At what strain along [001] under uniaxial stress does HfGe2SnO8 (I-4) reach a density of 7.316 g/cm³, to within 0.006 g/cm³? Calculations with SevenNet-l3i5 in SevenNet answer this. The set of possible runs is fixed: -1.6, -0.8, 0, +0.8 and +1.6 %.

The first run, at -0.8 %, gives 7.413 g/cm³.

The value so far is too high. Since stretching a crystal usually lowers its density, the next run moves to +0.8 %, which gives 7.351 g/cm³.

A linear estimate from the last two runs gives about +1.70 %. The nearest setting we can use is +1.6 %, and it yields 7.319 g/cm³.

The result lies within the tolerance, which ends the search after three runs.